Task: among 16 crystals of three elements, identify one whose density is 2.1 g/cm³ to within 0.2 g/cm³. The density is obtained with r2SCAN calculations in VASP, one crystal at a time. The candidates are listed below with their mean atomic mass, which is known beforehand.

| candidate | mean atomic mass (u) |
|---|---|
| ZrW2N3 (I4/mmm) | 83.5 |
| Rb2PdC2 (P-3m1) | 60.3 |
| InAsO3 (R3m) | 47.5 |
| In2SnSe4 (I-4m2) | 94.9 |
| Cd2SeS (R3m) | 84.0 |
| Al2BiSe4 (P4/nnc) | 82.7 |
| BaAlGa (P-6m2) | 78.0 |
| Hg2GeSe4 (I-4) | 112.8 |
| AlGa2N3 (Cm) | 34.7 |
| GaInAs2 (I-42d) | 83.6 |
| Al5BO (C2) | 23.1 |
| Cd4TeS3 (P-4m2) | 84.2 |
| Al5Ga3As8 (P1) | 59.0 |
| CsAgO (I4/mmm) | 85.6 |
| SrMg2Bi2 (P-3m1) | 110.8 |
| Pb4Se3S (Pm-3m) | 137.2 |

Among crystals of three elements, a higher mean atomic mass has mostly gone with a higher density in earlier results, and we use this to choose.

First, Cd4TeS3: 5.1 g/cm³. Above target, so the next candidate has a lower mean atomic mass. This is InAsO3, at 47.5 u, giving 5.1 g/cm³. Since the value exceeds the target, we choose a lower mean atomic mass: Al5BO (23.1 u), which gives 2.1 g/cm³. This is the crystal we were looking for, so the search ends here.